This search runs through 11 crystals that contain chromium one by one. It stops at a density of 6.76 g/cm³, within 0.20 g/cm³. All calculations use MACE-MPA-0 in MACE.

For every candidate, the mean atomic mass is already known:

```
candidate           mean atomic mass (u)
CrMoSi4 (C2/m)                     43.38
CrCoRuSi (F-43m)                   60.02
CrMoCN (P3m1)                      43.49
TiCrAlC (P3m1)                     34.71
HfTiCr2N2 (Pm)                     59.73
ZrHfCrN3 (Imm2)                    60.62
CrFeB2 (Pmc2_1)                    32.37
CrSi (zinc blende)                 40.04
CrCu2O4 (Imma)                     34.73
Ti3Nb2Cr3N8 (Pm)                   37.34
Cr3InN (Pm-3m)                     56.96
```

Among crystals that contain chromium, a higher mean atomic mass mostly goes with a higher density. Earlier results show this. The choice of candidate follows it. Cr3InN is calculated first. It gives 7.79 g/cm³. That is too high. The next candidate has a lower mean atomic mass: CrMoCN, at 43.49 u. It gives 7.82 g/cm³. The rule of thumb fails for CrMoCN. The result moved away from the target. The mean atomic mass is only a partial guide. As the last result was too high, the search moved to a lower mean atomic mass and took Ti3Nb2Cr3N8 (37.34 u), giving 6.56 g/cm³. The result matches 6.76 g/cm³. This crystal is the answer.